Using VASP 6.6.1 at the PBEsol level, I search for the pressure that brings the lattice parameter a of Li2TiPbO4 (I-4m2) to 4.0589 Å, with a tolerance of 0.0010 Å. Only the settings 0, 2, 4 and 6 GPa could be computed, so the answer has to be chosen from among them.

At 2 GPa, the first calculation yields 4.0746 Å. At this point my result was too high. It is known that pressure usually shortens the lattice parameters, so the next setting I chose was 4 GPa, and it yielded 4.0661 Å. Drawing a straight line through the two most recent results, I place the target at about 5.7 GPa. The calculation at 6 GPa, the closest setting available, yields 4.0584 Å. This matches the target of 4.0589 Å within the tolerance, so I stopped the search after three runs.

The runs are summarized below in the order in which they were made.

```
pressure (GPa)   a (Å)
2               4.0746
4               4.0661
6               4.0584
```